Out of 16 films that contain silver we seek one whose ionisation energy is 6.831 eV to within 0.100 eV, computing the ionisation energy for one candidate at a time with HSE06@PBE in GPAW. Structural relaxation was not part of these runs. It had been done before, with PBE. For each candidate, the table lists the band gap obtained in earlier calculations.

```
candidate	crystal structure	film	band gap (eV)
LiAgF2(100)	Pmn2_1	9.4 Å	2.821
AgPS3(110)	C2/m	11.3 Å	2.662
BaAg2SnSe4(010)	I222	11.6 Å	1.903
LiAg3Cl4(100)	C2/m	6.4 Å	3.422
InAgS2(110)	I-42d	4.2 Å	2.985
TlAgTe(010)	Pnma	4.9 Å	1.104
SrAgSeF(100)	P4/nmm	10.5 Å	1.561
Ag2SO4(001)	Fddd	15.3 Å	2.923
AgGaS2(110)	I-42d	6.1 Å	2.939
AgSbTeSe(11-20)	P3m1	6.4 Å	0.750
GaAgSe2(110)	I-42d	6.4 Å	2.466
NaAgCl2(110)	–	8 Å, Ag at the surface	3.728
Ag2IBr(100)	P4/nmm	6.4 Å	1.454
Ba2AgSb(110)	Heusler	14.8 Å	0.593
AgBr(001)	rock salt	14.6 Å	2.095
TlAgSe(010)	Pnma	7.0 Å	1.729
```

A guide for the search comes from earlier results for films that contain silver. Within this group, a larger band gap mostly goes with a higher ionisation energy.

We start with SrAgSeF(100). Its ionisation energy comes out as 4.461 eV. The value is too low, so the search turns to a larger band gap: LiAg3Cl4(100), at 3.422 eV, gives 6.963 eV. A straight line through the last two results puts the target at a band gap of about 3.324 eV. Of the remaining candidates, InAgS2(110) comes nearest (2.985 eV), and it gives 6.872 eV. The result matches the target of 6.831 eV within the tolerance, and this crystal is the one sought. The search ends after three runs.